To find the pressure at which Cs4TiSnCl12 (P4/mmm) has an effective electron mass of 2.451 mₑ (within 0.040 mₑ), I ran a series of PBEsol calculations in GPAW. Runs are possible at 0, 0.5, 1 and 2 GPa and at no other settings.

At 0 GPa, the calculation gives 3.219 mₑ. An extreme setting was used first, and the value it produced is too high. The remaining options are all on one side, so the next run is at 0.5 GPa, with the result 2.946 mₑ. A straight line through the last two runs reaches the target at about 1.41 GPa. The nearest available setting is 1 GPa, which gave 2.736 mₑ. Drawing a straight line through the two most recent points puts the target near 1.68 GPa, so the next run is at 2 GPa, the closest setting available, and it yields 2.430 mₑ. The result is within the tolerance, which ends the search after four runs.